Sought: which of 8 crystals of space group Imm2 has a mean nearest-neighbour distance of 2.892 Å, within 0.020 Å. The mean nearest-neighbour distance is calculated with PBEsol in Quantum ESPRESSO, one candidate at a time. Known in advance for all candidates is the mean atomic mass, given in the following table.

```
candidate,mean atomic mass (u)
HfSi2Ge2C,65
MgCd2Se3,81
MgCd2Te3,105
Sc2AlGaInN5,37
MgCd2S3,58
Ga2In3SbAs4,91
Ag3Sn,111
Ga6InSb7,99
```

Earlier results for crystals of space group Imm2 show that those with a higher mean atomic mass mostly have a larger mean nearest-neighbour distance. This was used to guide the choice.

Sc2AlGaInN5 is calculated first. Its mean nearest-neighbour distance comes out as 2.133 Å.

Since the last value falls short of the target, a candidate with a higher mean atomic mass is chosen. Ag3Sn (111 u) gives 2.879 Å.

The target of 2.892 Å is met by this crystal. The search is complete after two runs.